A volume per atom of 13.977 Å³ is wanted, within 0.300 Å³. The candidates are 11 crystals that contain calcium. Each is calculated in turn, with SevenNet-0 in SevenNet. For each candidate, the mean atomic mass is known in advance. The values are as follows.

| candidate | structure | mean atomic mass (u) |
|---|---|---|
| CaIrSi3 | I4mm | 63.3 |
| CaH2 | Pnma | 14.0 |
| CaTa2O6 | P4_2/mnm | 55.3 |
| CaRhO3 | Cmcm | 38.2 |
| CaAg2SiO4 | I-42m | 43.5 |
| Ca4HfO6 | R-3c | 39.5 |
| Ba3Sr2CaO6 | P-62m | 60.3 |
| Cs2CaV4O12 | P4/mmm | 36.9 |
| Ca2ZnF6 | Immm | 28.8 |
| CaSnO3 | cubic perovskite | 41.4 |
| Sr2CaMoO6 | Fm-3m | 40.7 |

Earlier results are available for crystals that contain calcium. They show that those with a higher mean atomic mass mostly have a larger volume per atom, and the candidates are chosen accordingly.

The first candidate is CaH2. Its volume per atom comes out as 11.923 Å³. The result is too low. A higher mean atomic mass is therefore sought. Ca2ZnF6 is chosen (28.8 u), and it gives 12.896 Å³. By a linear estimate, a mean atomic mass of about 45.2 u is needed. The closest remaining candidate is CaAg2SiO4 (43.5 u). The result is 13.820 Å³. This crystal meets the requirement. The search is finished after three runs.